The aim was to find which of 13 crystals of three elements had a volume per atom of 17.33 Å³, within 0.50 Å³. The volume per atom was calculated with MACE-MPA-0 in MACE 0.3.16 for one candidate at a time. Values of the mean atomic mass, already known for every candidate, are given in the table below.

```
candidate  structure  mean atomic mass (u)
Mg3CdO4           Pm                  31.2
Ga2In5Sb7        R3m                 111.8
LaNi2Pd3        Cmmm                  95.9
TlAgS           Pnma                 114.8
NiSbO3            R3                  45.7
AlNiRu          P3m1                  62.2
TaSiAs        P4/nmm                  94.7
Ni3PdSi2       P-3m1                  56.4
ZrGeO4        Pmc2_1                  38.0
La2Al8Ni      P4/mmm                  50.2
InAu2Sb       P2_1/m                 157.6
Si5Ge2C3         R3m                  32.2
NbReW           Cmme                 154.3
```

Earlier work on crystals of three elements had shown a general tendency for a higher mean atomic mass to accompany a larger volume per atom, and the search followed this tendency.

1. The first calculation, for NiSbO3, yielded 12.17 Å³.
2. To raise the result, a candidate with a higher mean atomic mass was selected, namely TaSiAs (94.7 u). It gave 16.20 Å³.
3. By a linear estimate from the two latest results, the target corresponds to a mean atomic mass of about 108.4 u. The closest remaining candidate, Ga2In5Sb7 at 111.8 u, yielded 34.31 Å³.
4. A straight line through the last two results put the target at a mean atomic mass of about 95.8 u. Of the candidates left, LaNi2Pd3 came nearest, at 95.9 u, and it gave 17.31 Å³.

This crystal matched the target of 17.33 Å³, and the search ended after four runs.